## Zr2N2O (I4/mmm): setting the band gap by biaxial strain in the (100) plane

For Zr2N2O (I4/mmm), the question is which biaxial strain in the (100) plane gives a band gap of 2.08 eV, to within 0.01 eV. It is answered with SCAN+rVV10 calculations in VASP. Calculations are restricted to 0, +1, +2 and +3 %, with no values in between.

A first run at +3 % yields 2.28 eV. Too high at the first, end-of-range setting. That leaves settings on one side only. The next, +1 %, gives 2.10 eV. Not yet far enough, so the search continues to 0 %, which gives 2.04 eV. The search ends without a match. The target of 2.08 eV falls between the results for neighbouring settings 0 % and +1 %, yet both miss the tolerance. +1 % comes closest, with 2.10 eV, and linear interpolation puts the target near +0.7 %.